At which biaxial strain in its plane does the electron affinity of MoO3 (single layer) come to 6.541 eV, within 0.020 eV? We answer this with HSE06 calculations in VASP. The crystal structures used here had been relaxed beforehand with PBE. We can only run the calculation at -1.6, -0.8, 0, +0.8 and +1.6 %.

We start at 0 %, which gives 6.438 eV. We are below the target but do not yet know which way to go, so we also run at +0.8 %. That gives 6.354 eV. The linear estimate from the last two runs is about -0.98 %. The nearest setting we can use is -0.8 %, and it gives 6.536 eV. This is close enough to the target of 6.541 eV, and the search ends after three runs.